## Search among crystals that contain magnesium by cohesive energy

Using the unnamed code and AFQMC, the cohesive energy of 12 crystals that contain magnesium is calculated one candidate at a time until a value of 3.54 eV/atom within 0.08 eV/atom is found. Before these calculations, the structures were relaxed with HSE06.

The mean atomic mass is already known for each candidate and is listed below.

| candidate | mean atomic mass (u) |
|---|---|
| MgZnC2N4 (P2/m) | 21.22 |
| MgSe (rock salt) | 51.64 |
| MgO (wurtzite) | 20.15 |
| MgTe (wurtzite) | 75.95 |
| MgGeN2 (R-3m) | 31.24 |
| MgS (zinc blende) | 28.18 |
| MgTe (rock salt) | 75.95 |
| MgGeO3 (R-3) | 28.99 |
| MgCdS2 (P3m1) | 50.21 |
| MgCN2 (R-3m) | 16.08 |
| MgCdS2 (P-4m2) | 50.21 |
| MgGeS3 (R-3) | 38.62 |

Among crystals that contain magnesium, a higher mean atomic mass has mostly gone with a lower cohesive energy in earlier results. The choice of candidate is guided by this.

The first candidate is MgGeO3, with a calculated cohesive energy of 5.18 eV/atom.

A higher mean atomic mass is sought because the last value is too high. The candidate MgTe (rock salt) (75.95 u) is taken and gives 2.99 eV/atom.

A lower mean atomic mass is sought because the last value is too low. The candidate MgSe (51.64 u) is taken and gives 3.59 eV/atom.

This is the crystal that was looked for. The search is concluded after three runs.